# Finding the biaxial strain in the (0001) plane that gives CaSc2Si2O8 (P-3c1) a chosen volume per atom

We look for the biaxial strain in the (0001) plane at which CaSc2Si2O8 (P-3c1) has a volume per atom of 14.699 Å³, within 0.010 Å³, using rigid-ion Morse in LAMMPS. Keep in mind that runs can be done only at -2.4, -1.6, -0.8 and 0 %.

We start at −2.4 % and obtain 14.396 Å³. Our value is too low. It is known that stretching a crystal usually gives it more volume. Following that, we try −0.8 % and obtain 14.592 Å³. A straight line through the two latest results hits the target at about +0.07 %. The closest setting is 0 %, with a result of 14.696 Å³. That is within the tolerance, which ends the search after three runs.